This section determines the biaxial strain in the (100) plane at which Ga8Se5S3 (Cm) attains a band gap of 1.50 eV, within 0.03 eV, using optB88-vdW calculations carried out in SIESTA. Before these calculations, all structures were relaxed with r2SCAN+D3(BJ). Calculations are available at -3.6, -2.4, -1.2 and 0 % and at no other settings.

We begin at -2.4 %, where the calculation yields 1.68 eV.

Because one result cannot indicate the direction, and this one lies above the target, a second point at -1.2 % is calculated. It comes out at 1.52 eV. With this result inside the tolerance, the search stops here, having taken two runs.